Finding the biaxial strain in the (010) plane that gives Nb4AsP3 (C2) a target density

Here the goal is a density of 7.093 g/cm³ for Nb4AsP3 (C2), to within 0.010 g/cm³, by adjusting the biaxial strain in the (010) plane. I did the calculations with PBEsol in VASP 6.6.1. My runs are limited to -2, -1, 0, +1 and +2 %, with nothing in between.

At +1 % the first calculation gives 6.953 g/cm³. The result so far is too low, and stretching a crystal usually lowers its density. That points to -1 %, and the run there gave 7.100 g/cm³. That meets the target within the tolerance, after two runs. For exactly 7.093 g/cm³, interpolation between the runs gives about -0.90 %.